Which of 12 crystals of space group Fm-3m reaches an effective electron mass of 0.199 mₑ, within 0.020 mₑ? Each candidate is calculated in turn with PBEsol in VASP.

The following table gives, for each candidate, the minimum direct gap obtained in earlier calculations.

```
candidate,minimum direct gap (eV)
ZrHfSn2O6,1.69
Ba2LaAsO6,3.77
Ca6ZrO8,3.98
CaTi2GeO6,1.95
YScAl2O6,1.74
BaCaSn2O6,1.14
Li3InF6,4.95
Sr2GaSbO6,1.02
ScNbPb2O6,2.52
Cs2GeF6,6.29
RbNa2BiI6,2.46
Cs2SnF6,5.68
```

Since earlier results for crystals of space group Fm-3m mostly pair a larger minimum direct gap with a larger effective electron mass, the search is steered accordingly.

The calculation for Ca6ZrO8, taken first, yields 0.707 mₑ. Too high. Moving to a smaller minimum direct gap, the next candidate is BaCaSn2O6 (1.14 eV), which gives 0.188 mₑ. With this value inside the tolerance, the search is complete after two runs.